Finding a target longitudinal speed of sound among crystals that contain cobalt

Using PET-OMat-S in UPET 0.3.1, I compute the longitudinal speed of sound of one candidate after another among 10 crystals that contain cobalt until one is at 5.83 km/s to within 0.05 km/s.

The volume per atom for every candidate is known from previous runs. Here they are:

```
candidate	structure	volume per atom (Å³)
Co2PdSi6	P-3m1	13.85
NbCo	CsCl type	14.79
TiCoGe2	Pmn2_1	14.46
CoNiCuIr	Pmm2	12.03
CoCu	NiAs type	11.32
LiFe3Co3Ge4	R3m	12.59
MnCo2Ni4Ru	P-4m2	11.50
Hf3VCo4	Im-3m	14.95
Fe4CoNi5Ru2	I4mm	11.67
BeAlCo2	Heusler	10.26
```

From what I have seen before for crystals that contain cobalt, the longitudinal speed of sound tends to fall as the volume per atom rises. I pick candidates on that basis.

The first candidate is LiFe3Co3Ge4, and its longitudinal speed of sound comes out as 5.47 km/s.

That falls short, so I went to a smaller volume per atom with Fe4CoNi5Ru2 (11.67 Å³): 5.82 km/s.

That matches 5.83 km/s within tolerance, so I have my crystal.